Selecting a crystal from the crystals of space group Pmn2_1 that contain nitrogen by its minimum optical phonon frequency

To find a crystal among 8 crystals of space group Pmn2_1 that contain nitrogen with a minimum optical phonon frequency of 33.5 cm⁻¹ (within 4.0 cm⁻¹), candidates were calculated one after another at the PET-MAD-S 1.6 level using UPET 0.3.1.

The mean nearest-neighbour distance of each candidate is known from earlier calculations and is listed in the following table.

```
candidate  mean nearest-neighbour distance (Å)
Li2AlCuN2                                1.945
RuWCN                                    2.057
VWCN                                     2.132
GaBSbN                                   1.846
Li2AlAuN2                                2.020
ZrTiN                                    2.148
TaWCN                                    2.193
HfWCN                                    2.210
```

In earlier results for crystals of space group Pmn2_1 that contain nitrogen, crystals with a larger mean nearest-neighbour distance mostly had a higher minimum optical phonon frequency as well, which guides the selection here. For the first candidate, TaWCN, the calculation gives 140.0 cm⁻¹. As the result is too high, Li2AlCuN2 was taken next because of its smaller mean nearest-neighbour distance, 1.945 Å, and it gives 36.2 cm⁻¹. As this value agrees with 33.5 cm⁻¹ within the tolerance, this is the crystal sought, and the search ends here.